Among 10 films that contain tellurium, we seek one with an electron affinity of 2.395 eV (within 0.060 eV). Candidates are calculated singly, with HSE06@PBE in GPAW 26.7.0, until one meets this. The geometries were not relaxed with the method used here but beforehand with PBE. The following table shows the band gap of the candidates, as found in earlier calculations.

| candidate | crystal structure | film | band gap (eV) |
|---|---|---|---|
| SrPbTe2(11-20) | R-3m | 4.7 Å | 2.760 |
| MgZnTe2(110) | Pmc2_1 | 3.9 Å | 3.219 |
| GeSnTeS(010) | Cm | 4.2 Å | 1.697 |
| AlGaTeO6(100) | P-42_1m | 9.1 Å | 2.735 |
| Ge3TeSeS(010) | Cm | 10.0 Å | 1.103 |
| SrTe2(001) | Pa-3 | 7.9 Å | 2.368 |
| Na2Te(110) | antifluorite | 10.4 Å | 2.796 |
| Cd3TeSeS(100) | Imm2 | 4.4 Å | 2.327 |
| AgInTe2(110) | I-42d | 9.3 Å | 1.645 |
| Ge2TeS(010) | Cm | 8.1 Å | 1.463 |

The choice is guided by earlier results for films that contain tellurium, in which those with a larger band gap mostly have a smaller electron affinity. First, SrPbTe2(11-20) is calculated, giving 2.495 eV. That is too high, so the next candidate is a crystal with a larger band gap: Na2Te(110), whose band gap is 2.796 eV. It gives 2.395 eV. The result fits the target, so this is the crystal in question. In all, two runs were made.